We looked for the strain along a shortest lattice vector under uniaxial stress at which the minimum direct gap of W2SeS3 (single layer) comes to 1.527 eV, allowing a tolerance of 0.010 eV. Each run used PBE in VASP. Bear in mind that we can only look at 0, +1, +2 and +4 %, since those are the settings for which runs can be done here.

Starting from 0 %, the first result is 1.734 eV. The first run sat at one end of the available settings and its value came out too high. That leaves only the settings on one side, so the next run uses +1 %, which gives 1.691 eV. From the last two runs, a linear estimate places the target at about +4.8 %. At +4 %, the closest available setting, the result is 1.532 eV. At +4 % the result is 1.532 eV, close enough to 1.527 eV. The search took three runs.